## Candidate search by longitudinal speed of sound across crystals of space group P-3m1

This memo reports a search among 11 crystals of space group P-3m1 for one with a longitudinal speed of sound of 7.0 km/s, to within 0.1 km/s. Candidates are calculated one after another with PET-OMat-S using UPET 0.3.1. Each candidate's mean atomic mass is available beforehand, as listed here.

| candidate | mean atomic mass (u) |
|---|---|
| Co2NiRu3 | 80 |
| Sc2HfN3 | 52 |
| NiAgSn2 | 101 |
| TiCrSe2 | 64 |
| Zr2HfN3 | 67 |
| Sn2PbSe2S | 106 |
| RuMoN2 | 56 |
| TiTa2CN2 | 75 |
| VMnP2 | 42 |
| Ga3Fe3Co4Ni2 | 61 |
| MgMnTe2 | 84 |

For crystals of space group P-3m1, earlier results link a higher mean atomic mass to a lower longitudinal speed of sound in most cases. The choice of candidates follows that trend.

TiCrSe2 was calculated first and gives 4.7 km/s. Next, VMnP2, picked for its lower mean atomic mass of 42 u because the last value was too low. It returns 7.0 km/s. That matches the target of 7.0 km/s, and the search ends after two runs.